Search of crystals of three elements for a target minimum optical phonon frequency

Among 11 crystals of three elements, one with a minimum optical phonon frequency of 90 cm⁻¹, within 4 cm⁻¹, is sought. Calculations use PET-OMat-S in UPET, one candidate per run.

Bulk modulus for each candidate, from earlier calculations:

| candidate | structure | bulk modulus (GPa) |
|---|---|---|
| AlIrMo2 | P4/mmm | 226.7 |
| Co2NiRh | P4/mmm | 123.1 |
| Si6GeC7 | R3m | 202.5 |
| Nb3CrN4 | Imm2 | 289.2 |
| VZnNi | Imm2 | 161.2 |
| InNi2Au | P4/mmm | 142.6 |
| Pb3Se2S | C2/m | 47.5 |
| B6Sb5P | P3m1 | 104.9 |
| NiPd2Sn | P4/mmm | 150.4 |
| MgPb2S3 | P-3m1 | 57.2 |
| Al5AsP4 | R3m | 79.0 |

Among crystals of three elements, bulk modulus and minimum optical phonon frequency mostly rise together in earlier results: a higher bulk modulus goes with a higher minimum optical phonon frequency. The search uses this.

Candidate 1: B6Sb5P. Result: 59 cm⁻¹.

To raise the value, a crystal with a higher bulk modulus is taken: NiPd2Sn, at 150.4 GPa. Its result is 104 cm⁻¹.

Joining the last two results by a straight line gives a bulk modulus of roughly 136.2 GPa for the target. The closest candidate left is InNi2Au, with 142.6 GPa. It gives 92 cm⁻¹.

InNi2Au meets the target with 92 cm⁻¹, after three runs.